This section records a search for the biaxial strain in the (10-10) plane at which the minimum direct gap of ScGaN2 (R-3m) equals 2.683 eV to within 0.006 eV. All runs used PW91 in FLEUR MaX-R8.1. The structures used here were relaxed beforehand with PBE. Only the settings -0.5, 0, +0.5 and +1 % are open to calculation here.

I started at 0 %, which gives 2.647 eV.

The value is too low. With a single run the direction is not yet clear, so I tried −0.5 % next, which gives 2.685 eV.

This is within the tolerance, so I ended the search here.

Interpolated between the runs, the value of exactly 2.683 eV lies at about −0.474 %.